At which biaxial strain in the (0001) plane does the mean nearest-neighbour distance of MgGeN2 (P3m1) come to 1.8959 Å, within 0.0020 Å? This is answered by PBEsol calculations carried out in Quantum ESPRESSO 7.5. Only 0, +1, +2 and +3 % are supported as settings for new runs.

The first run, at 0 %, gives 1.8761 Å. It is known that stretching a crystal usually moves its atoms apart. With the current value too low, +1 % was therefore chosen next, and 1.8835 Å was obtained. The linear estimate based on the last two runs is +2.7 %. Taking the nearest available setting, +3 %, yields 1.8986 Å. Since the target falls between the values at +1 % and +3 %, a run at +2 % follows, yielding 1.8911 Å. The target of 1.8959 Å is bracketed by the adjacent settings +2 % and +3 %, neither of which is close enough. The best available result is therefore 1.8986 Å, from +3 %. A straight line between the two results reaches 1.8959 Å at approximately +2.6 %.